In this part we want to find the strain along [110] under uniaxial stress at which the Fermi velocity of Li2AlRh (F-43m) reaches 7.556 ×10⁵ m/s, within 0.010 ×10⁵ m/s. To answer this we ran calculations with PBE in GPAW 26.7.0. The geometries were relaxed first, using r2SCAN, and then kept fixed for these calculations. The runs were limited to 0, +1.2, +2.4 and +3.6 %, so no other settings were available to us.

At 0 %, the result is 7.825 ×10⁵ m/s. The value from the first run, at the extreme setting, was too high. With only one direction left to go, we moved on to +2.4 %. This run gave 7.653 ×10⁵ m/s. A linear estimate based on the last two runs gives about +3.8 %. We ran +3.6 %, as close to that as possible, and obtained 7.552 ×10⁵ m/s. We stopped here, since this result is within the tolerance. In total the search took three runs.